Our aim was to tune the strain along [0001] under uniaxial stress until the transverse strain of B2SbAs (R3m) came within 0.040 % of 0.399 %. All runs were done in GPAW with PBEsol. Our choice was restricted to the settings we could actually run, which were -3, -1.5, +1.5 and +3 %.

The first run, at +3 %, gives −0.332 %. Since a crystal that is stretched in one direction usually shrinks across it and our value was too low, it made sense to try −1.5 % next. That run gave 0.201 %.

Drawing a straight line through the last two results puts the target near −3.2 %, so we ran the closest available setting, −3 %, and got 0.427 %. We stopped here, since this result is within the tolerance. In total the search took three runs.